Finding the biaxial strain in the (0001) plane that gives ZnCd3S4 (P3m1) a desired mean nearest-neighbour distance

This section seeks the biaxial strain in the (0001) plane at which ZnCd3S4 (P3m1) attains a mean nearest-neighbour distance of 2.4151 Å, to within 0.0020 Å, using LDA as implemented in VASP. Calculations are available only at -2.4, -1.2, 0, +1.2 and +2.4 %, so the answer can be given only in terms of these settings.

Starting at 0 %, the first run returns 2.4226 Å.
The value obtained so far is too high, and since stretching a crystal usually moves its atoms apart, the next run was placed at -2.4 %, which gave 2.4057 Å.
The last two runs, joined by a straight line, suggest that the target lies at about -1.1 %. The next run therefore uses -1.2 %, the nearest setting available, and gives 2.4139 Å.
At -1.2 %, the calculation gives 2.4139 Å, which is close enough to 2.4151 Å, and the search therefore stops after three runs.